# Finding the biaxial strain in its plane that gives ScGe2SbS5 (single layer) a target film height

At which biaxial strain in its plane does the film height of ScGe2SbS5 (single layer) reach 12.35 Å, within 0.02 Å? I answer this with PBE calculations in GPAW. The available settings are -2, -1, 0, +1 and +2 %, and I have no runs between them.

I start at 0 %, which gives 12.48 Å. The result lies above the target, but the direction is not yet clear from one run, so I try −1 %. That gives 12.59 Å. A straight line through the last two runs reaches the target at about +1.2 %. The nearest available setting is +1 %, which gives 12.36 Å. This falls within the tolerance, so I ended the search.

Here is the complete set of runs, in the sequence in which I performed them.

```
strain (%)  height (Å)
0                12.48
−1               12.59
1                12.36
```